Using PBEsol in GPAW, we calculate the mean nearest-neighbour distance of CuRu (R-3m) at several values of the thickness of a film with (10-10) faces until it reaches 2.494 Å, within 0.003 Å. Here the available settings are 3.8, 4.5, 5.3 and 6 Å, and results exist for no others.

The search opens with a run at 4.5 Å, which gives 2.467 Å.

Since the result is too low and a single point gives no direction, a second run at 3.8 Å is needed. It yields 2.459 Å.

The value moved away from the target. A run on the other side, at 6 Å, gives 2.517 Å.

The target now lies between the results at 4.5 Å and 6 Å, so the next run is at 5.3 Å, between the two. It gives 2.495 Å.

The result agrees with 2.494 Å to within the tolerance, and no further runs are needed.